The question to be answered is at which share of W replaced by Ta the maximum zone-centre vibration frequency of PtW3 (Pm-3n) reaches 274 cm⁻¹, within 3 cm⁻¹. It is answered by calculations with EAM in LAMMPS 22 Jul 2025. The settings at which a calculation may be performed are restricted to 16.7, 66.7, 83.3 and 100 %.

The search is begun at 100 %, where 213 cm⁻¹ is found. At the first setting, which lies at one end of those available, the value is too low. It follows that the next candidate is 66.7 %. This run gives 239 cm⁻¹. Drawing a straight line through the two most recent results places the target at about 22 %. The calculation is carried out at 16.7 %, the setting closest to this, giving 273 cm⁻¹. The required value, 274 cm⁻¹, is reproduced within the tolerance, and the search is concluded.